Setting the lattice parameter a of Ge2SnTe2Se (P3m1) by varying the share of Se replaced by S

Calculations with PBE in VASP are used to find a share of Se replaced by S for Ge2SnTe2Se (P3m1). At that setting, the lattice parameter a should equal 4.238 Å within 0.002 Å. Calculations are available only at the following settings: 0, 25, 50, 75 and 100 %.

A first calculation at 50 % yields 4.215 Å. The result lies too low. A single run cannot tell us the direction. A second run at 0 % gives 4.237 Å. This lies within the tolerance of the target, so the search ends.